From 12 films that contain zirconium, a crystal is to be identified whose minimum direct gap is 4.4 eV, within 0.2 eV. The minimum direct gap is obtained one candidate at a time from r2SCAN calculations in the unnamed plane-wave code.

The table below lists the mean nearest-neighbour distance of each candidate, as obtained in earlier calculations.

\begin{tabular}{lrrr}
\hline
candidate & crystal structure & film & mean nearest-neighbour distance (Å) \\
\hline
ScZrTaO6(100) & P4\_2nm & 7.2 Å & 1.956 \\
ZrSeO(001) & P2\_13 & 11.6 Å & 2.227 \\
ZrTiO4(110) & C2/m & 3.7 Å & 1.857 \\
ZrO2(101) & P4\_2/nmc & 8.8 Å & 2.065 \\
Zr2SeO3(010) & – & 10 Å, Se at the surface & 2.207 \\
ZrCoBi(110) & half-Heusler & 8.8 Å & 2.534 \\
ZrGeTe(100) & P4/nmm & 7.7 Å & 2.790 \\
SrZrO2(11-20) & R3m & 5.4 Å & 2.075 \\
Sr2ZrTiO6(100) & I4/m & 8.4 Å & 2.046 \\
ZrGe2O6(10-11) & – & 12 Å, O at the surface & 1.869 \\
Zr5Ti5S2O18(100) & – & 10 Å, S at the surface & 1.959 \\
ZrSiO4(001) & I4\_1/a & 13.1 Å & 1.729 \\
\hline
\end{tabular}

Among films that contain zirconium, the minimum direct gap has in earlier results mostly fallen as the mean nearest-neighbour distance rises, and the search is guided accordingly.

For ZrCoBi(110), the first candidate, the calculation gives 0.4 eV. Since the value is too low, a candidate with a smaller mean nearest-neighbour distance is chosen, namely ZrTiO4(110) (1.857 Å). The calculation gives 4.3 eV. This lies within the tolerance, and the crystal is accordingly the one sought.